The share of Se replaced by S is adjusted until the lattice parameter c of NbW3Se8 (Pm) lies within 0.0060 Å of 12.6858 Å. Each run uses rev-vdW-DF2 as implemented in VASP. Each calculation must use one of the settings 0, 12.5, 62.5, 75 and 100 %. Settings outside this list are not available.

The initial setting is 0 %. It gives 12.6968 Å. The first run was made at an extreme setting. Its result was too high. This left only the settings on one side as candidates. The next choice was 12.5 %, which gave 12.6827 Å. With this result, the target of 12.6858 Å is met within the tolerance. The search is complete. The setting for exactly 12.6858 Å, interpolated between the runs, is about 9.8 %.